This entry seeks, among 12 crystals of space group R3m, one with a basal-plane lattice thermal conductivity at 300 K of 66 W/(m K), within 2 W/(m K). The basal-plane lattice thermal conductivity at 300 K is calculated for one candidate at a time with PET-MAD-S 1.6 in UPET 0.3.1. Each candidate's Debye temperature, taken from earlier calculations, is shown in the following table.

```
candidate   elastic Debye temperature (K)
Al5As3P2                              431
In7Sb2As4P                            223
GeTe                                  219
In7Sb6As                              201
Al7Sb6As                              283
GaIn6P7                               297
InSiP                                 349
Al2GaIn2N5                            553
Al5SbAsP3                             418
AlGa4As2P3                            386
CuGeAsSe                              281
ZnHgSeS                               205
```

For crystals of space group R3m, earlier results show that the basal-plane lattice thermal conductivity at 300 K is mostly higher where the Debye temperature is higher. This rule guides which candidate comes next. Starting with InSiP gives 38 W/(m K). With the result too low, Al5As3P2 is chosen for its higher Debye temperature of 431 K. It returns 65 W/(m K). This crystal matches the target of 66 W/(m K) and is the one that was looked for. The search ends after two runs.